We want the thickness of a film with (110) faces at which TiN (rock salt) has a surface energy of 3.047 J/m², to within 0.004 J/m². The runs use PBEsol in GPAW. The available settings are 4.5, 6, 7.4 and 8.9 Å. There are no runs at any other setting.

At 7.4 Å, the result is 3.037 J/m². Too low, and one run alone gives no direction. At 4.5 Å the result is 3.133 J/m². The target is bracketed by 4.5 Å and 7.4 Å. The run at 6 Å, between them, gives 3.047 J/m². This lies within the tolerance of the target, and the search is done.